### Sc3BN4 (Pm): finding the pressure that gives the wanted effective hole mass

Target: an effective hole mass of 0.999 mₑ for Sc3BN4 (Pm), within 0.007 mₑ. To get there, the pressure is changed and each run is calculated in VASP 6.6.1 with PBEsol. We can set up runs at 0, 3, 6 and 9 GPa and at no other setting.

Run 1, at 0 GPa, yields 0.944 mₑ. Too low on the first run, which already used an extreme setting. The remaining choices all lie on one side. Trying 3 GPa: 0.975 mₑ. The last two runs, joined by a straight line, put the target near 5.3 GPa. Next is 6 GPa, the nearest available, with 1.000 mₑ. This meets the target of 0.999 mₑ. Search ends.